At which biaxial strain in the (0001) plane does the band gap of BN (P6_3/mmc) reach 3.28 eV, within 0.02 eV? We answer this with LDA calculations in FLEUR. The underlying crystal structures were obtained by relaxation with rev-vdW-DF2. The accessible settings are restricted to -2, -1, 0, +1 and +2 %.

We begin at 0 % and obtain 3.36 eV. Since the result is too high and a single run fixes no direction, -1 % is tried next and gives 3.43 eV. A straight line through the last two runs reaches the target at about +1.1 %. The nearest available setting, +1 %, gives 3.28 eV. This is within tolerance of the target, and no further runs are needed.